The task is to find, among 11 crystals of four elements, one with an effective hole mass of 1.80 mₑ, within 0.08 mₑ. Candidates are calculated one by one with WC in GPAW. The geometries used here were relaxed with PBE first.

The table lists the band gap of each candidate from earlier calculations.

<table>
<tr><th>candidate</th><th>structure</th><th>band gap (eV)</th></tr>
<tr><td>AlFeBi2O6</td><td>Amm2</td><td>0.9</td></tr>
<tr><td>AlGaAg2Te4</td><td>I-4</td><td>0.5</td></tr>
<tr><td>Al3GaB2As6</td><td>Cm</td><td>0.3</td></tr>
<tr><td>Li2NbSbO6</td><td>R-3</td><td>2.6</td></tr>
<tr><td>AlB4SbAs4</td><td>Cm</td><td>0.6</td></tr>
<tr><td>LaLuAl2O6</td><td>I-42m</td><td>3.8</td></tr>
<tr><td>ZrSi2GeO8</td><td>P2/m</td><td>1.4</td></tr>
<tr><td>InTl2SbS4</td><td>I-42m</td><td>0.8</td></tr>
<tr><td>Al4Ga3As6P</td><td>Cm</td><td>1.1</td></tr>
<tr><td>Al2Ga3InP6</td><td>Pm</td><td>1.4</td></tr>
<tr><td>LiAgI2O6</td><td>P3</td><td>2.0</td></tr>
</table>

Earlier results for crystals of four elements show that a larger band gap mostly goes with a larger effective hole mass. This guides the choice among these candidates.

For the first candidate, Li2NbSbO6, the effective hole mass is 2.12 mₑ. Above target. We move to a smaller band gap and calculate LiAgI2O6, at 2.0 eV. This gives 1.78 mₑ. This crystal is the one we were looking for. The search ends after two runs.